## Minimum direct gap as a selection criterion for crystals that contain silicon

Problem: from 14 crystals that contain silicon, find a crystal with a minimum direct gap of 2.537 eV (tolerance 0.100 eV). The minimum direct gap is computed with PW91 in VASP for one candidate at a time. The structures used here come from an earlier relaxation with PBE. The search is guided by the mean atomic mass, which is known for all candidates:

```
candidate  structure  mean atomic mass (u)
SiC             P3m1                 20.05
Si4SnC5          R3m                 29.11
TiSi2CO8          C2                 20.34
HfSiC2           R3m                 57.65
ZrSiO4      I4_1/amd                 30.55
ZrHfSi2O8         Pm                 37.82
Zr2HfSiO8       Amm2                 43.08
HfSiO4          Cmmm                 45.10
Si9Ge5            C2                 43.99
Zr2Si3C5        P3m1                 32.68
SnSiO4          Cmmm                 35.13
Si5Sn3          C2/c                 62.07
Si5Ge3          P3m1                 44.79
Si5Ge3          C2/c                 44.79
```

For crystals that contain silicon, earlier results suggest that a higher mean atomic mass usually comes with a smaller minimum direct gap, so the choice follows that trend. We start with HfSiC2, which gives 1.258 eV. Since the value falls short of the target, we turn to a crystal with a lower mean atomic mass, HfSiO4 (45.10 u). Its result is 1.773 eV. A linear estimate places the target near a mean atomic mass of 26.48 u. The next candidate is Si4SnC5 (29.11 u), the closest of those remaining, with a result of 2.586 eV. This crystal is the one sought, and the search ends.